Among 13 films that contain cadmium, we seek one with an electron affinity of 3.5 eV within 0.1 eV. The electron affinity is calculated for one candidate at a time with PBE in CP2K. The following table gives the mean nearest-neighbour distance of the candidates, taken from previous calculations.

| candidate | crystal structure | film | mean nearest-neighbour distance (Å) |
|---|---|---|---|
| ZnCdTe2(11-20) | P3m1 | 4.5 Å | 2.6591 |
| Cd4AsPCl2(11-20) | – | 9 Å, As at the surface | 2.5499 |
| CdTe(10-10) | wurtzite | 8.1 Å | 2.7999 |
| CdGeSnO4(010) | – | 10 Å, Ge at the surface | 2.1087 |
| Cd4BiPCl2(11-20) | – | 9 Å, Bi at the surface | 2.5930 |
| ZnCdHgTe3(010) | Imm2 | 6.9 Å | 2.7573 |
| MgCdO2(110) | P4/mmm | 4.6 Å | 2.1795 |
| CaCd2As2(11-20) | P-3m1 | 6.7 Å | 2.7786 |
| ZnCdSnO4(010) | – | 10 Å, Zn at the surface | 2.0621 |
| Cd2AsCl(11-20) | P3m1 | 4.5 Å | 2.5693 |
| AlInCdO4(11-20) | R3m | 6.7 Å | 1.9815 |
| CdZnS2(11-20) | R3m | 8.0 Å | 2.3664 |
| Cd2PCl(11-20) | – | 9 Å, P at the surface | 2.5245 |

Within films that contain cadmium, a larger mean nearest-neighbour distance has mostly been found together with a smaller electron affinity in previous results, and this observation informs which candidate is examined next.

For the first candidate, ZnCdSnO4(010), the calculation yields 5.9 eV. The value lies above the target. The next candidate, CdTe(10-10), has a larger mean nearest-neighbour distance of 2.7999 Å and gives 3.5 eV. With this result, the desired crystal has been found after two runs in total.